# Finding a crystal with a chosen effective hole mass among crystals that contain scandium

Among 11 crystals that contain scandium, one is sought whose effective hole mass is 0.4 mₑ within 0.1 mₑ. Calculations with PBEsol in Quantum ESPRESSO are run on one candidate after another. We have the band gap for all candidates from earlier calculations. They are listed here.

```
candidate,structure,band gap (eV)
CsScCl4,P4_2/nmc,4.6
Ba3Sc2O5F2,I4/mmm,4.0
ScGaAsN,P3m1,0.4
LaScO3,C2/m,3.0
ScGa2BiO6,R3,3.0
ScInN2,I-42d,1.8
YSc2InN4,Pmm2,0.7
La2ScAlO6,I4/m,3.5
RbScSe2,R-3m,1.3
Sc2AlGa3PN5,P3,2.3
NaScZr2O6,I-42m,3.1
```

Earlier results for crystals that contain scandium show that those with a larger band gap mostly have a larger effective hole mass. We use this to choose the next candidate.

1. We start with Sc2AlGa3PN5 and get 0.6 mₑ.
2. Since the result is too high, we turn to ScInN2, which has a smaller band gap (1.8 eV). It gives 1.6 mₑ.
3. The rule of thumb fails for ScInN2, whose result moved away from the target. The band gap is clearly not the whole story. Since the result is too high, we turn to ScGaAsN, which has a smaller band gap (0.4 eV). It gives 0.2 mₑ.
4. By a linear estimate, the target needs a band gap of about 0.6 eV. Among the remaining crystals, YSc2InN4 is closest at 0.7 eV. Its result is 0.4 mₑ.

That matches 0.4 mₑ within the tolerance, so this is our crystal.